Target for this series: a maximum gap near the Fermi level of 2.12 eV for Al2Ga3N5 (Cm), within 0.06 eV, by adjusting the share of N replaced by O. Calculations are done with PBEsol in Quantum ESPRESSO. It should be recorded that runs were possible at 0, 6.67, 10 and 20 % and at no other settings.

Starting at 6.67 %, the calculation yielded 2.23 eV.

The value exceeds the target, and one run alone does not indicate the direction. A second run at 20 % gave 1.31 eV.

The target is enclosed by the runs at 6.67 % and 20 %. A run at 10 %, which lies between them, gave 2.08 eV.

This result falls within the accepted tolerance around the target of 2.12 eV. No further setting was tested.